Results of the Fermi velocity search over crystals of space group P4/mmm

Among 10 crystals of space group P4/mmm, I looked for one with a Fermi velocity of 2.99 ×10⁵ m/s, within 0.20 ×10⁵ m/s, calculating one at a time with RPBE in VASP.

The table gives the mean atomic mass, known beforehand, for each candidate.

| candidate | mean atomic mass (u) |
|---|---|
| AgSbSe2 | 97 |
| Ti2MnRh | 63 |
| AlGaCo2 | 54 |
| GaInTe2 | 110 |
| RhMo | 99 |
| Al2PtIr | 110 |
| MnFe3 | 56 |
| PtIrSi2 | 111 |
| TiAl | 37 |
| Ti2MnIr | 86 |

Earlier results for crystals of space group P4/mmm show that those with a higher mean atomic mass mostly have a higher Fermi velocity as well, so I used that to guide the choice.

1. PtIrSi2 came first and gave 5.57 ×10⁵ m/s.
2. Since the result was too high, I moved to a crystal with a lower mean atomic mass, Ti2MnIr (86 u), and got 3.42 ×10⁵ m/s.
3. The value was above the target. Going to a lower mean atomic mass meant Ti2MnRh, at 63 u, which gave 3.06 ×10⁵ m/s.

This one fits, and the search ended after three runs.